The question is this. At what pressure does the density of Cu2SeS (P-6m2) reach 5.479 g/cm³, within 0.030 g/cm³? We answer it with SevenNet-0 calculations in SevenNet. Runs are only possible at 0, 3, 6, 9 and 12 GPa.

At 9 GPa, the starting point, the value is 5.808 g/cm³. The result so far is too high. Physics gives a guide here: pressure raises the density. Following it, we choose 6 GPa and obtain 5.647 g/cm³. A straight line through the last two runs reaches the target at about 2.9 GPa. The nearest setting available is 3 GPa. It gives 5.470 g/cm³. The result falls within the tolerance. No further runs are needed.